### Progress report: share of Ni replaced by Ag and the mean nearest-neighbour distance of AlNi (CsCl type)

My target is a mean nearest-neighbour distance of 2.577 Å for AlNi (CsCl type), with a tolerance of 0.020 Å. I vary the share of Ni replaced by Ag and calculate each setting with GAM in VASP 6.6.1. Runs are possible only at 0, 25, 50, 87.5 and 100 %, so the answer has to come from these settings.

At 0 % I get 2.500 Å. First run: extreme setting, value too low. Remaining settings lie on one side. Run at 25 % gives 2.580 Å. That is close enough to the target of 2.577 Å, and the search ends here.